I looked for the biaxial strain in its plane at which SnSb2Te2S2 (single layer) has a mean nearest-neighbour distance of 2.8999 Å, allowing 0.0020 Å either way, using PBE in GPAW. The calculations can only be carried out at 0, +1, +2 and +4 %, so the answer is limited to these settings.

I began at +4 %, which gave 2.9292 Å. With the result too high, I relied on the fact that stretching a crystal usually moves its atoms apart. That points towards +1 %, which gave 2.8993 Å. With 2.8993 Å at +1 %, the target of 2.8999 Å is met, after two runs. If one interpolates between the runs, a value of exactly 2.8999 Å corresponds to about +1.06 %.